## A crystal with the target transverse speed of sound among crystals that contain magnesium

Among 10 crystals that contain magnesium, I searched for one with a transverse speed of sound of 3.040 km/s, to within 0.090 km/s, calculating candidates one by one with MACE-MPA-0 in MACE 0.3.16. The mean atomic mass is already known for every candidate and is listed below.

```
candidate    structure  mean atomic mass (u)
MgCdTe2          I-42d                  98.0
MgCd              R-3m                  68.4
Mg2SnO4         spinel                  33.0
MgZn5O6             Cm                  37.3
MgSiAsP     I2_12_12_1                  39.6
Mg3ZnSi4N8          P1                  22.7
Mg3Al       Cu3Au type                  25.0
MgHfO3            C2/m                  50.2
Mg2In2HgBi          Pm                 114.6
MgZn5TeS5         P3m1                  53.3
```

The choice is guided by earlier results for crystals that contain magnesium, where a higher mean atomic mass has mostly come with a lower transverse speed of sound. Starting with Mg2SnO4, I obtain a transverse speed of sound of 3.789 km/s. The result is too high. Next is MgZn5TeS5, whose mean atomic mass is higher at 53.3 u, and it gives 2.213 km/s. Going by a straight line through the last two results, the target lies near a mean atomic mass of 42.6 u. The closest remaining candidate is MgSiAsP, at 39.6 u, which gives 3.037 km/s. So this is the one, found after three runs.